## Finding a suitable volume per atom among crystals that contain oxygen

Which of 15 crystals that contain oxygen has a volume per atom of 19.3 Å³, within 0.6 Å³? To answer this, we calculate the volume per atom with PBE in VASP, one candidate at a time.

The table below gives the known mean atomic mass of each candidate.

| candidate | mean atomic mass (u) |
|---|---|
| LiPb2O3 (P6/mmm) | 78.22 |
| Hf3TiO3 (P4mm) | 90.19 |
| Na5ZrO2 (P-4m2) | 29.77 |
| SbTe2O3 (R-3m) | 70.83 |
| Mg3Zn2O5 (I4/mmm) | 28.37 |
| PbO (Pbcm) | 111.60 |
| NaTaO (P-6m2) | 73.31 |
| ZnO5 (F-43m) | 24.23 |
| Hf3NbO (Pm-3m) | 128.88 |
| TiO2 (P4_2/nmc) | 26.62 |
| Zn3In4O (P-3m1) | 83.93 |
| KHf3O2 (P-3m1) | 101.09 |
| BaZr2O3 (Immm) | 61.30 |
| InSbO (P-6m2) | 84.19 |
| Ho2O (Pmmm) | 115.29 |

Among crystals that contain oxygen, earlier results show a general pattern: where the mean atomic mass is higher, the volume per atom is mostly larger as well. This helps guide the search. First we calculate TiO2 and obtain 10.2 Å³. As the value falls short of the target, a crystal with a higher mean atomic mass is chosen next. This is InSbO, at 84.19 u, and the result is 23.2 Å³. Joining the last two results with a straight line points to a mean atomic mass near 66.92 u. The closest remaining candidate is SbTe2O3, at 70.83 u, which yields 18.0 Å³. A linear estimate from the two most recent results suggests a mean atomic mass of roughly 74.17 u. The closest candidate left is NaTaO, at 73.31 u, which yields 19.5 Å³. That is close enough to 19.3 Å³, and the search ends with this crystal.